At what biaxial strain in the (001) plane is the minimum direct gap of MgTiO3 (C2/m) equal to 2.793 eV, within 0.005 eV? We answer with PBE runs in CP2K. The search is restricted to 0, +1, +2 and +3 %, since no other settings can be run.

At 0 %, the first run gives 2.897 eV.

Since the first run sat at the end of the range and came out too high, the search can move in one direction only. Step: +2 %, giving 2.827 eV.

A straight line through the last two runs reaches the target at about +3.0 %. The nearest available setting is +3 %, which gives 2.791 eV.

The result meets the target 2.793 eV within the tolerance, so no further run is needed.